To find out which biaxial strain in the (110) plane gives CeGa2Pd2 (P4/nmm) an in-plane stress of 1.18 GPa, within 0.09 GPa, we carry out a series of PBEsol calculations in VASP. Calculations are available only at the following settings: -1.5, -0.75, +0.75 and +1.5 %.

The first run, at -1.5 %, gives -0.57 GPa.

With the result too low, we can rely on a simple physical fact: more stretching needs more tensile stress. The setting that this suggests next is -0.75 %, and it gives -0.41 GPa.

We are closer but not there yet, so the next run goes further, to +1.5 %. It yields 1.23 GPa.

With 1.23 GPa at +1.5 %, the target of 1.18 GPa is met, and the search ends after three runs.

Interpolated between the runs, the setting for exactly 1.18 GPa is about +1.431 %.

Each run mentioned above appears in the table that follows, listed in the sequence in which it was made.

| strain (%) | in-plane stress (GPa) |
|---|---|
| -1.5 | -0.57 |
| -0.75 | -0.41 |
| 1.5 | 1.23 |